At what pressure does CdGeAs4P2 (P-6m2) reach a volume per atom of 18.383 Å³, to within 0.100 Å³? I run PBE calculations in CP2K to answer that. I can run the calculations at 0, 3, 6 and 12 GPa and at no other settings.

My first run is at 0 GPa. It gives 19.782 Å³.

So far the value comes out too high. I choose 3 GPa next because pressure lowers the volume per atom, and it gives 19.029 Å³.

From the last two runs, a linear estimate gives about 5.6 GPa. The nearest available setting is 6 GPa, and there I get 18.409 Å³.

It falls within the tolerance, which ends the search after three runs.